**Search for the thickness of a film with (010) faces that yields a target ionisation energy in Ga3InP4 (Cm)**

The thickness of a film with (010) faces required for the ionisation energy of Ga3InP4 (Cm) to reach 5.28 eV, within a tolerance of 0.01 eV, is located by a series of PBEsol runs in Quantum ESPRESSO. Runs could be performed at 3.9, 5.9, 7.8 and 9.8 Å only.

The first run, at 7.8 Å, gives 5.33 eV. Being too high, this value is followed by a second run at 3.9 Å, which is needed to determine the direction of change and gives 5.54 eV. As the value moved away from the target, the search is turned around, and the next run at 9.8 Å yields 5.28 eV. The tolerance is therefore satisfied, and the search was completed after three runs.